Finding a target effective hole mass among crystals of two elements

Which of these 13 crystals of two elements has an effective hole mass of 1.9 mₑ, to within 0.1 mₑ? We find out by calculating candidates one after another with r2SCAN in the unnamed code. For each candidate, the minimum direct gap from earlier calculations is listed below.

| candidate | minimum direct gap (eV) |
|---|---|
| MgS (rock salt) | 4.6 |
| RuS2 (Pa-3) | 1.1 |
| Si13Ge (R3) | 1.7 |
| ThO2 (fluorite) | 5.0 |
| Si3N4 (P31c) | 5.4 |
| CO2 (P2_1/c) | 7.1 |
| ZrO2 (Pca2_1) | 4.5 |
| SiO2 (P4_12_12) | 6.3 |
| CdS (wurtzite) | 1.6 |
| HgP4 (P2_1/c) | 0.9 |
| GeO2 (Pbcn) | 2.8 |
| Ge3As4 (P31c) | 0.3 |
| ZnO (P4_2/mnm) | 1.2 |

Among crystals of two elements, those with a larger minimum direct gap mostly have a larger effective hole mass as well, judging by earlier results. That shapes which candidate we try. First up is ZnO, with an effective hole mass of 0.5 mₑ. The result is below target, so a larger minimum direct gap is called for. SiO2 has 6.3 eV and comes out at 1.9 mₑ. So this is the one, and the search ends here.